# Matching a target effective hole mass within a set of crystals that contain indium

We sought, among 9 crystals that contain indium, one with an effective hole mass of 0.16 mₑ, within 0.02 mₑ. The effective hole mass was calculated for one candidate at a time, using LDA in CP2K.

As a starting point, the following table gives the minimum direct gap of each candidate from earlier calculations.

```
candidate    structure  minimum direct gap (eV)
AlGaIn2AsP3       Amm2                     0.68
Ga3InS4           P3m1                     1.19
AlGa2InSb4          Pm                     0.30
KInSe2          I4/mcm                     1.71
In4Se3S             Cm                     0.33
GaIn2Se3          C2/m                     1.01
GaInS2             R3m                     0.82
YAl3In2N6           Cm                     1.74
Al2GaIn2P5        Imm2                     1.39
```

Guided by earlier results for crystals that contain indium, candidates were chosen on the basis that a larger minimum direct gap mostly goes with a larger effective hole mass among them.

1. The first candidate, Al2GaIn2P5, gives an effective hole mass of 0.37 mₑ.
2. With the value above the target, we turned to Ga3InS4, whose minimum direct gap is smaller at 1.19 eV, giving 0.33 mₑ.
3. Assuming a linear relation between the last two points, the target corresponds to a minimum direct gap of roughly 0.34 eV. Among the candidates left, In4Se3S is closest at 0.33 eV, and it yields 0.12 mₑ.
4. The result falls short of the target. Moving to a larger minimum direct gap, we calculated AlGaIn2AsP3 (0.68 eV) and obtained 0.16 mₑ.

This crystal is therefore the one sought, and the search ended after four runs.